Screening of crystals that contain lithium by elastic constant C11

Search over 10 crystals that contain lithium. Target elastic constant C11: 168 GPa within 7 GPa. Each candidate is a separate PBE calculation in the unnamed code.

For each candidate, the volume per atom is already known from earlier calculations. The values are:

```json
[
  {"candidate": "LiAlO2", "structure": "R-3m", "volume per atom (Å³)": 8.3},
  {"candidate": "Na3LiNb2Sb2O12", "structure": "R3", "volume per atom (Å³)": 11.8},
  {"candidate": "Li2GaPt", "structure": "F-43m", "volume per atom (Å³)": 14.0},
  {"candidate": "Li2Mn3CdO8", "structure": "R-3m", "volume per atom (Å³)": 11.5},
  {"candidate": "Li6WSiS8", "structure": "P-42m", "volume per atom (Å³)": 27.3},
  {"candidate": "Sr3LiTaO6", "structure": "R-3c", "volume per atom (Å³)": 14.5},
  {"candidate": "Li2InPt", "structure": "F-43m", "volume per atom (Å³)": 16.3},
  {"candidate": "Li2TaSbO6", "structure": "R3", "volume per atom (Å³)": 10.7},
  {"candidate": "LiPbN", "structure": "P4_2/mmc", "volume per atom (Å³)": 17.3},
  {"candidate": "LiTaO3", "structure": "R3c", "volume per atom (Å³)": 10.8}
]
```

Earlier results for crystals that contain lithium show a trend. Those with a larger volume per atom mostly have a lower elastic constant C11. This guides the choice of the next candidate. Starting candidate: Li2TaSbO6, with 251 GPa. The value is too high, so the search moves to a larger volume per atom. Sr3LiTaO6 has 14.5 Å³, and its result is 164 GPa. This is the crystal the search was for. The search ends.